## Screening tin vacancies in crystals that contain carbon for a chosen defect formation energy

We search 9 tin vacancies in crystals that contain carbon for one with a defect formation energy of 2.083 eV, within 0.200 eV. Each candidate is calculated separately with PET-OMAD-S in UPET. Here is the maximum shift of a host atom of each candidate, taken from earlier calculations.

| candidate | crystal structure | defect | max. shift of a host atom (Å) |
|---|---|---|---|
| TaSiSnC | Pmm2 | Sn vacancy, cell of 31 atoms | 1.5 |
| Si5Sn2C | Cmm2 | Sn vacancy, cell of 31 atoms | 0.6 |
| Si3Ge3Sn2C2 | R3m | Sn vacancy (4-fold site), cell of 29 atoms | 0.6 |
| Si2GeSnC2 | P3m1 | Sn vacancy, cell of 23 atoms | 0.2 |
| TaSi3SnC3 | Pmm2 | Sn vacancy, cell of 31 atoms | 0.2 |
| SnGeSiC | P3m1 | Sn vacancy, cell of 35 atoms | 0.5 |
| Ge2Sn3C | P3m1 | Sn vacancy (next to 1 C), cell of 23 atoms | 0.7 |
| GeSn2C | R3m | Sn vacancy (3-fold site), cell of 27 atoms | 0.7 |
| Ti2SnC | P6_3/mmc | Sn vacancy, +1.6% biaxial strain in the (0001) plane, cell of 31 atoms | 0.0 |

For tin vacancies in crystals that contain carbon, those with a larger maximum shift of a host atom mostly have a lower defect formation energy. We use this to choose the next candidate.

The search begins with the Sn vacancy in Si3Ge3Sn2C2. The result is -0.835 eV. Too low. Next is the Sn vacancy in Ti2SnC, whose maximum shift of a host atom is smaller, at 0.0 Å. The result is 2.041 eV. That matches 2.083 eV. The search ends after two runs.